# The linear thermal expansion coefficient at 300 K of crystals with the half-Heusler structure and the search for a match

Among 8 crystals with the half-Heusler structure, we seek one whose linear thermal expansion coefficient at 300 K is 7.09 ×10⁻⁶/K, within 0.40 ×10⁻⁶/K. Calculations with PET-OMAD-S in UPET 0.3.1 check the candidates one at a time.

The shear modulus of every candidate is already known from earlier calculations. Here they are.

| candidate | shear modulus (GPa) |
|---|---|
| MgAuSb | 22.8 |
| VFeSb | 43.8 |
| MgPdBi | 24.5 |
| LiCdBi | 17.7 |
| HfNiSi | 83.2 |
| MgCuSb | 36.8 |
| MgAgSb | 15.2 |
| AlGaAu | 19.6 |

A rule of thumb guides the next pick. In earlier results for crystals with the half-Heusler structure, those with a higher shear modulus mostly have a smaller linear thermal expansion coefficient at 300 K. First up is MgCuSb, with a linear thermal expansion coefficient at 300 K of 17.56 ×10⁻⁶/K. Too high. HfNiSi has a higher shear modulus, namely 83.2 GPa, so it comes next. It gives 7.15 ×10⁻⁶/K. That matches the target of 7.09 ×10⁻⁶/K. The search ends here, after two runs.